Goal of this workflow: among 13 crystals that contain molybdenum, find one whose formation energy is within 0.03 eV/atom of -0.26 eV/atom. The candidates are calculated one at a time in the unnamed code at the PBEsol level. To guide the choice, here is the known mean atomic mass of each candidate.

| candidate | mean atomic mass (u) |
|---|---|
| NaMoSO (R3m) | 41.7 |
| TiMo3C2N2 (P3m1) | 48.5 |
| RuMo2N3 (Cmc2_1) | 55.8 |
| MoP2 (Pa-3) | 52.6 |
| Pd3Rh5Mo (Imm2) | 103.3 |
| NbAlMo (P3m1) | 71.9 |
| Ti3MoC4 (I4/mmm) | 35.9 |
| ZrHf3Mo8 (R3m) | 116.2 |
| TiMo2 (I4/mmm) | 79.9 |
| V3Mo (P4/mmm) | 62.2 |
| W2MoSi6 (C2/m) | 70.2 |
| TiMoC (R3m) | 51.9 |
| TiTaAl5Mo (P4/mmm) | 57.5 |

Previous results for crystals that contain molybdenum show formation energy mostly increasing with mean atomic mass, so the candidates are chosen with that in mind. Our first calculation is for TiMo2, with a result of -0.17 eV/atom. We need to come down, so we try NbAlMo, whose mean atomic mass of 71.9 u is lower. The calculation gives -0.16 eV/atom. For NbAlMo, the value went the wrong way despite the rule of thumb. The mean atomic mass does not tell the whole story. We need to come down, so we try V3Mo, whose mean atomic mass of 62.2 u is lower. The calculation gives -0.06 eV/atom. With V3Mo, the result moved away from the target. The mean atomic mass is a useful guide here, but not a complete one. We need to come down, so we try TiMo3C2N2, whose mean atomic mass of 48.5 u is lower. The calculation gives -0.54 eV/atom. Drawing a straight line through the two latest results, we expect the target near a mean atomic mass of 56.5 u. The closest remaining candidate is RuMo2N3 (55.8 u), which gives -0.27 eV/atom. The result lies within the tolerance, which makes this crystal the answer.